# Selecting among crystals that contain scandium by minimum direct gap

The task is to find a crystal with a minimum direct gap of 2.10 eV, within 0.08 eV, among 11 crystals that contain scandium. Each candidate is calculated separately with revTPSS in VASP. A separate relaxation with PBEsol supplied the crystal structures. The following table gives the known mean atomic mass of each candidate.

```json
[
  {"candidate": "ScNbPb2O6", "structure": "P4/mmm", "mean atomic mass (u)": 64.8},
  {"candidate": "ScGa2In3N6", "structure": "Cm", "mean atomic mass (u)": 51.1},
  {"candidate": "Sc3AlN4", "structure": "R-3m", "mean atomic mass (u)": 27.2},
  {"candidate": "Sc6InN7", "structure": "R-3m", "mean atomic mass (u)": 34.5},
  {"candidate": "ScAl2InN4", "structure": "I-4", "mean atomic mass (u)": 33.7},
  {"candidate": "YSc2InN4", "structure": "Cm", "mean atomic mass (u)": 43.7},
  {"candidate": "YScAl2O6", "structure": "R3", "mean atomic mass (u)": 28.4},
  {"candidate": "ScGaInN3", "structure": "Imm2", "mean atomic mass (u)": 45.3},
  {"candidate": "ScAgF4", "structure": "P4/mmm", "mean atomic mass (u)": 38.1},
  {"candidate": "ScAlBi2O6", "structure": "P4/mmm", "mean atomic mass (u)": 58.6},
  {"candidate": "ScH2F", "structure": "P4/mmm", "mean atomic mass (u)": 16.5}
]
```

Among crystals that contain scandium, a higher mean atomic mass has in earlier results mostly gone together with a smaller minimum direct gap. The search draws on this tendency. Starting with YSc2InN4, we obtain 0.75 eV. The result falls short of the target. We therefore turn to YScAl2O6, whose mean atomic mass of 28.4 u is lower. Its value is 4.93 eV. A straight line through the last two results puts the target at a mean atomic mass of about 38.8 u. Among the remaining candidates, ScAgF4 comes nearest with 38.1 u, and it gives 2.72 eV. The rule that guided the search, together with the results obtained, points to a mean atomic mass between 38.1 u and 43.7 u. No candidate that remains untried has a mean atomic mass in this range. The search therefore ends here without a result. Of the crystals computed, ScAgF4 came closest, with 2.72 eV.